This report tracks a search: we vary the strain along [100] under uniaxial stress for HfTi2C3 (C2/m) until its volume per atom reaches 11.061 Å³ within 0.010 Å³, calculating with PET-MAD-S 1.6 in UPET 0.3.1. We restrict the search to -2, -1, 0, +1 and +2 %, since the setup allows runs at these settings only.

At 0 %, the first calculation yields 10.988 Å³.

The result so far is too low. Since stretching a crystal usually gives it more volume, the search moves to +1 %, which gives 11.055 Å³.

The result matches 11.061 Å³ within the tolerance, and the search stops after two runs.